Calculations with PBE in the unnamed code were used to determine the share of Fe replaced by Mn at which Fe2CoNi2 (Cm) attains a lattice parameter c of 6.193 Å, within 0.001 Å. Only the settings 0, 7.14, 16.67 and 25 % are accessible in the present set of runs.

We started at 25 %, which gives 6.216 Å.

7.14 % was tried next, because the first run, made at the end of the range of settings, gave a value that was too high and left candidates on one side only. It gave 6.200 Å.

Continuing beyond the previous setting to 0 % gives 6.193 Å.

The result agrees with the target of 6.193 Å within the tolerance, so the search stopped here.